The aim is to find the biaxial strain in its plane at which WTeSe (single layer) attains a band gap of 1.0 eV (tolerance 0.1 eV). Calculations with PBE in FLEUR are used to answer this. The runs were restricted to 0, +1.5, +3 and +4.5 %, and no other settings can be evaluated.

The first run, at +4.5 %, gives 0.7 eV. An extreme setting was used for the first run, and the resulting value fell short of the target. The remaining settings all lie on one side of it. Of these, +1.5 % came next and gave 1.2 eV. A straight line through the last two runs reaches the target at about +2.7 %. The nearest available setting, +3 %, gives 0.9 eV. The value is sufficiently close to the target of 1.0 eV, and the search is complete after three runs.